Locating the biaxial strain in the (0001) plane at which ZnO (wurtzite) attains a given band gap

Calculations with WC in SIESTA are used to locate the biaxial strain in the (0001) plane at which the band gap of ZnO (wurtzite) reaches 0.873 eV to within 0.005 eV. Runs are limited to -3, -1.5, 0, +1.5 and +3 %, and no intermediate settings are available.

We begin at +1.5 %, which gives 0.931 eV.

The value exceeds the target. Since one run alone does not indicate the direction, we try -1.5 % next and obtain 0.872 eV.

The result is within the tolerance of the target value, so no further runs are needed.